At which pressure does the mean nearest-neighbour distance of InBi3S6 (R3m) reach 2.737 Å, within 0.001 Å? This was determined with rev-vdW-DF2 calculations in Quantum ESPRESSO. At 0, 0.5, 1 and 1.5 GPa, and at no other setting, runs could be performed.

Starting at 0 GPa, the calculation yields 2.743 Å. So far the result is too high, and pressure usually brings the atoms closer together. The search therefore moves to 1 GPa, where the value is 2.734 Å.

The linear estimate based on the last two runs is about 0.67 GPa. Running at the nearest available setting, 0.5 GPa, yields 2.739 Å. For the neighbouring settings 0.5 GPa and 1 GPa, the results lie on either side of 2.737 Å, yet neither is close enough. The search therefore ends without a match. The nearest result, 2.739 Å, belongs to 0.5 GPa, and a linear estimate puts the target at about 0.70 GPa.